Which of 10 crystals that contain chlorine has a maximum zone-centre phonon frequency without LO shift of 239.2 cm⁻¹, within 10.0 cm⁻¹? The maximum zone-centre phonon frequency without LO shift is calculated with PBEsol in the unnamed code, one candidate at a time.

Values of volume per atom for the candidates, taken from earlier calculations:

| candidate | structure | volume per atom (Å³) |
|---|---|---|
| PbClF | P4/nmm | 19.84 |
| LaClO | P4/nmm | 18.92 |
| CsRbPb2Cl6 | Pmn2_1 | 31.43 |
| Ba2Fe2Se2Cl2O | I4/mmm | 21.20 |
| La5Pb3Cl | P6_3/mcm | 30.34 |
| InAgAsCl | P3m1 | 27.33 |
| KClO3 | P2_1/m | 17.39 |
| KNaMnCl6 | P312 | 27.87 |
| Rb4Br3Cl | Im-3m | 32.76 |
| In2SbCl | Pmn2_1 | 28.72 |

Among crystals that contain chlorine, those with a larger volume per atom have mostly had a lower maximum zone-centre phonon frequency without LO shift in earlier results, and the choice of candidates follows this. PbClF comes first and gives 287.3 cm⁻¹. The result is too high, so Ba2Fe2Se2Cl2O follows, with a larger volume per atom of 21.20 Å³. It yields 275.8 cm⁻¹. A linear estimate from the last two results places the target near a volume per atom of 25.53 Å³. The closest remaining candidate is InAgAsCl, at 27.33 Å³, giving 234.3 cm⁻¹. This crystal meets the target 239.2 cm⁻¹ within the tolerance and ends the search after three runs.